I have 14 crystals of two elements to choose from, and I want one with a Drude plasma energy of 8.10 eV within 0.20 eV. I compute the Drude plasma energy for one candidate at a time, with PBE in SIESTA. I did not relax the structures in this step. They come from an earlier relaxation with PBEsol.

For each candidate, the Fermi velocity from earlier calculations is listed below.

| candidate | structure | mean Fermi velocity (×10⁵ m/s) |
|---|---|---|
| CuRh | P3m1 | 3.41 |
| MoC | WC type | 5.76 |
| LuAg | CsCl type | 6.24 |
| Ti2C | R-3m | 2.98 |
| AlCu | P3m1 | 7.76 |
| LuHg | CsCl type | 5.08 |
| CaSi2 | R-3m | 4.14 |
| LiZn | Fd-3m | 10.30 |
| Y2C | R-3m | 2.28 |
| TaMo | CsCl type | 8.15 |
| WMo | CsCl type | 6.48 |
| NaHg2 | P6/mmm | 9.79 |
| ScS | rock salt | 7.61 |
| HfN | rock salt | 11.13 |

I used a trend from earlier results for crystals of two elements. Those with a higher Fermi velocity mostly also have a higher Drude plasma energy.

Starting with Ti2C, I get 3.67 eV for the Drude plasma energy.

Since the result is too low, I moved to TaMo, whose Fermi velocity is higher at 8.15 ×10⁵ m/s. The result is 8.20 eV.

This crystal is the one that matches the target of 8.10 eV, so the search is complete.